Crystals that contain phosphorus: selection by minimum direct gap

Which of 8 crystals that contain phosphorus has a minimum direct gap of 3.1 eV within 0.1 eV? Candidates calculated in turn with PBEsol using Quantum ESPRESSO. Formation energy for each candidate, from earlier calculations:

| candidate | formation energy (eV/atom) |
|---|---|
| AlGa4In2P7 (Imm2) | -0.36 |
| Al2GaSb2P (Imm2) | -0.20 |
| Al3Ga2InP6 (Cm) | -0.45 |
| AlGa5P6 (R3) | -0.43 |
| Al3Ga2As3P2 (Cm) | -0.42 |
| InPO4 (Pnma) | -2.11 |
| Ga2InP3 (Cm) | -0.32 |
| AlB4P4N (R3m) | -0.59 |

Among crystals that contain phosphorus, those with a higher formation energy have mostly had a smaller minimum direct gap in earlier results, so the search uses formation energy as a guide.

Al3Ga2InP6 first. Result 1.6 eV. This is too low, so the next candidate has a lower formation energy: InPO4, with -2.11 eV/atom. It gives 3.1 eV. This is the crystal sought. Search closed.